### Selecting one of the bismuth-doped crystals by its change in volume per atom

This experiment searches 11 bismuth-doped crystals for a change in volume per atom of 0.808 %, with a tolerance of 0.080 %. The change in volume per atom of each candidate is obtained separately with SevenNet-l3i5 in SevenNet 0.13.0. Values of distance to the site's neighbours from earlier calculations are given for all candidates in the table below.

```
candidate    crystal structure                                                                defect  mean distance to neighbours (Å)
Ga2SbAs                   Pmm2                                            Bi-doped, cell of 24 atoms                           2.7228
BaTe                 rock salt                                            Bi-doped, cell of 32 atoms                           3.5733
CdSnO3                    Pnma                                            Bi-doped, cell of 40 atoms                           2.2263
SiGe2Sn                   P3m1                                            Bi-doped, cell of 36 atoms                           2.7478
Zr2TiSiO8                I-4m2                                            Bi-doped, cell of 48 atoms                           2.1161
SiGe                     P-6m2  Bi-doped, +0.8% biaxial strain in the (0001) plane, cell of 36 atoms                           2.6817
Zr3TiO8                  I-42m                                            Bi-doped, cell of 24 atoms                           2.2269
Mg2Cd2Te3Se                 C2                                            Bi-doped, cell of 32 atoms                           3.0263
Si2Ge3Sn                 I-4m2                                            Bi-doped, cell of 30 atoms                           2.7516
TiMoN2                     P-6                                            Bi-doped, cell of 36 atoms                           2.3964
Si                     diamond                                            Bi-doped, cell of 32 atoms                           2.6586
```

Within bismuth-doped crystals, the distance to the site's neighbours and the change in volume per atom have so far tended to move in opposite directions, those with a larger distance to the site's neighbours mostly having a smaller change in volume per atom. This informs the selection. Bi-doped Si2Ge3Sn is calculated first, giving a change in volume per atom of 1.087 %. Above target. Next: Bi-doped Mg2Cd2Te3Se, larger distance to the site's neighbours (3.0263 Å). Result: 1.031 %. This is too high, so a crystal with a larger distance to the site's neighbours is taken next: Bi-doped BaTe, with 3.5733 Å. It gives 0.818 %. This is the crystal that was sought, and the search ends.